# Searching crystals that contain bismuth for a target density

The goal is a crystal with a density of 6.94 g/cm³, within 0.30 g/cm³. The candidates are 12 crystals that contain bismuth. We compute them one after another with PBE in CP2K 2026.2. The following table gives the known mean atomic mass for all candidates.

| candidate | structure | mean atomic mass (u) |
|---|---|---|
| GaGeBiS4 | I-4m2 | 68.51 |
| GePbBiP | R3m | 129.95 |
| LaAgBiSb | P4/nmm | 144.38 |
| Lu3CoPt2Bi3 | Imm2 | 177.88 |
| VBiSe4 | Cmcm | 95.97 |
| LuScBiP | P2/m | 114.97 |
| TaNbBi2 | Cm | 172.95 |
| ScRu2BiO6 | P4/mmm | 55.21 |
| Na3BiO4 | Cmmm | 42.74 |
| Bi2TeO2 | I4/mmm | 115.51 |
| AlRuBi2O6 | R3 | 64.20 |
| KYPt2Bi2 | Pmm2 | 156.02 |

Among crystals that contain bismuth, those with a higher mean atomic mass mostly have a higher density, according to earlier results. The search uses this trend.

The first candidate is VBiSe4. Its density comes out as 4.79 g/cm³.

This falls short of the target. The next candidate has a higher mean atomic mass. We choose GePbBiP, with 129.95 u, which yields 6.73 g/cm³.

This crystal is therefore the one sought, and the search ends.